Using VASP with PBEsol, we searched for the pressure that brought the density of NaZnHBr2 (Pmmm) to 4.736 g/cm³, within a tolerance of 0.060 g/cm³. Only the settings 0, 5, 10 and 15 GPa were available for the calculations.

The first run, at 10 GPa, gave 5.078 g/cm³.

The value obtained so far was too high. Since pressure raises the density, the search moved to 0 GPa, which gave 4.263 g/cm³.

Drawing a straight line through the last two points gave an estimate of about 5.8 GPa. The nearest available setting was 5 GPa, which gave 4.727 g/cm³.

This value fell within the tolerance, so the search was concluded after three runs.

The following table records every run described above, in chronological order.

| pressure (GPa) | density (g/cm³) |
|---|---|
| 10 | 5.078 |
| 0 | 4.263 |
| 5 | 4.727 |